The aim is to find the strain along [11-20] under uniaxial stress at which the minimum direct gap of InSe (P-6m2) reaches 1.15 eV, within 0.02 eV. Calculations with evGW0@r2SCAN in VASP 6.6.1 are used to answer this. The crystal structures were relaxed beforehand with HSE06+D3. Runs can be carried out at 0, +1.2, +2.4 and +3.6 %, and at no other settings.

The search begins at 0 %, where the result is 1.46 eV. Because the opening run at the extreme end of the range already produced a value above the target, the search could move in one direction only. At +1.2 % the result was 1.36 eV.

According to a linear estimate from the last two runs, the target lies at about +3.7 %. A run at the nearest available setting, +3.6 %, gives 1.14 eV. The result is close enough to the target value of 1.15 eV, so the search ends after three runs.